We look for a crystal with a maximum zone-centre phonon frequency without LO shift of 323 cm⁻¹, allowing 20 cm⁻¹, among 9 crystals that contain niobium. One candidate at a time is calculated with PET-OMAD-S in UPET 0.3.1.

For all candidates the mean atomic mass is known beforehand. The table below gives it.

| candidate | structure | mean atomic mass (u) |
|---|---|---|
| NbAs | NiAs type | 83.9 |
| TaNb | Cmmm | 136.9 |
| TaNb2P3 | Cc | 76.6 |
| HfNb2N3 | P4/mmm | 67.7 |
| Ti3NbGe4 | Pmmm | 65.9 |
| NbVC2 | R3m | 42.0 |
| Ti3NbSi3Ge | Pm | 49.2 |
| TaNbN2 | Cm | 75.5 |
| NbRu2Mo | P4/mmm | 97.7 |

Within crystals that contain niobium, the maximum zone-centre phonon frequency without LO shift has mostly been lower where the mean atomic mass is higher, according to earlier results. This rule, limited to crystals that contain niobium, steers the choice of candidates. The first calculation, for Ti3NbSi3Ge, gives a maximum zone-centre phonon frequency without LO shift of 392 cm⁻¹. Because this is too high, we try Ti3NbGe4, which has a higher mean atomic mass (65.9 u), and obtain 320 cm⁻¹. With this result the search is complete, and this is the crystal that was looked for.